I want to know at which biaxial strain in the (001) plane the minimum direct gap of AlInAs2 (P-4m2) reaches 0.465 eV, within 0.006 eV. I answer this with PBE calculations in VASP. The available runs cover -1, 0, +1 and +2 % and nothing in between.

At -1 % the result is 0.502 eV.

My first run used a setting at one end of the available range, and the value came out too high. That left only the settings on one side. I ran +1 % next, and it gave 0.446 eV.

A linear estimate gives about +0.3 %. The nearest available setting is 0 %, and there the value is 0.476 eV.

No available setting hits the target of 0.465 eV within the tolerance. It lies between the results of 0 % and +1 %, which are next to each other. Of these two, 0 % comes closest, giving 0.476 eV. By a straight line between them, the target would be reached at about +0.4 %.

Below is the full set of runs mentioned above, from first to last.

| strain (%) | minimum direct gap (eV) |
|---|---|
| -1 | 0.502 |
| 1 | 0.446 |
| 0 | 0.476 |